This search looks for the biaxial strain in the (100) plane at which Ba2TiTaO6 (P4/mmm) has a mean nearest-neighbour distance of 2.1619 Å, within 0.0020 Å. Each run uses PBE in SIESTA. Runs are available only at -2, -1, 0, +1 and +2 %.

At 0 %, the first run gives 2.1862 Å. The last result was too high. The next setting was chosen on the side indicated by a known effect. That effect is that stretching a crystal usually moves its atoms apart. With −1 %, the value is 2.1736 Å. A straight line through the last two runs reaches the target at about −1.9 %. The nearest available setting is −2 %. It gives 2.1609 Å. The search finished after three runs. The last result is within the tolerance.